Determination of the pressure that gives Hf2SeS3 (P3m1) a specified volume per atom

Calculations with PBE+D3(BJ) in VASP are used to find the pressure that brings the volume per atom of Hf2SeS3 (P3m1) to 20.780 Å³ within 0.100 Å³. Calculations are available only at the following settings: 0, 2, 4 and 8 GPa.

The starting point is 2 GPa. The result there is 21.138 Å³.

The value so far is too high. Since pressure lowers the volume per atom, the next run uses 4 GPa, which gives 20.408 Å³.

No setting is found. The target of 20.780 Å³ falls between the results of 2 GPa and 4 GPa, which are adjacent settings, and neither is within the tolerance. The result for 2 GPa, 21.138 Å³, is the closer of the two. Linear interpolation gives about 3.0 GPa as the setting that would meet the target.